# Locating the biaxial strain in the (0001) plane at which WMoN2 (P-3m1) attains a target density

For WMoN2 (P-3m1), we seek the biaxial strain in the (0001) plane that yields a density of 12.1 g/cm³ to within 0.1 g/cm³, by means of PET-OMat-S calculations in UPET 0.3.1. The search is restricted to the discrete settings 0, +1, +2 and +3 %.

The first calculation, at 0 %, gives 12.6 g/cm³. The present value is too high. Because stretching a crystal usually lowers its density, the appropriate next setting is +2 %, and this yields 12.3 g/cm³. The last two runs, joined by a straight line, indicate a setting of about +3.3 %. The nearest available choice is +3 %, returning 12.1 g/cm³. The target is reproduced within the tolerance, and the search terminates at this point.